# Finding a band gap match among crystals of space group C2/c

Which of 9 crystals of space group C2/c has a band gap of 2.630 eV, within 0.080 eV? Candidates are calculated one by one with r2SCAN in VASP. Before this step, each structure was relaxed with PBE.

Mean atomic mass is already known for all candidates:

```
candidate	mean atomic mass (u)
Zr2HfCN2	66.83
Al2SiO5	20.26
CdNiSi2O6	32.33
InAuO3	71.96
GaAuO3	62.94
CaNiSi2O6	25.09
AgAsO3	46.16
AlTlH4	39.23
AlAuO3	54.39
```

For crystals of space group C2/c, a higher mean atomic mass has mostly gone with a smaller band gap in earlier results. That trend steers the selection.

1. First candidate: AlAuO3. Band gap: 1.694 eV.
2. Result too low. Next candidate AgAsO3, mean atomic mass 46.16 u, lower than before. Result 1.056 eV.
3. The result for AgAsO3 moved away from the target, against the rule of thumb. Mean atomic mass is not all that counts. Result too low. Next candidate CdNiSi2O6, mean atomic mass 32.33 u, lower than before. Result 2.680 eV.

Search closed. CdNiSi2O6 reaches 2.680 eV against a target of 2.630 eV.